### Locating the biaxial strain in the (001) plane that yields the required band gap in Cs2Ge2I3Br3 (Cm)

To find the biaxial strain in the (001) plane giving Cs2Ge2I3Br3 (Cm) a band gap of 0.39 eV (tolerance 0.03 eV), a series of GLLB-SC calculations was carried out in GPAW 26.7.0. All structures used here had previously been relaxed with PBEsol. Calculations are available only at -3.6, -2.4, -1.2 and 0 %.

The first run, at 0 %, gives 0.92 eV.

A value above the target from the first run, taken at an end of the range, leaves only one direction open. Next in that direction is -1.2 %, with a result of 0.74 eV.

A linear estimate from the last two runs puts the target at roughly -3.5 %. The closest setting available is -3.6 %, and it gives 0.40 eV.

The run at -3.6 % gives 0.40 eV, which meets the target of 0.39 eV. This took three runs in all.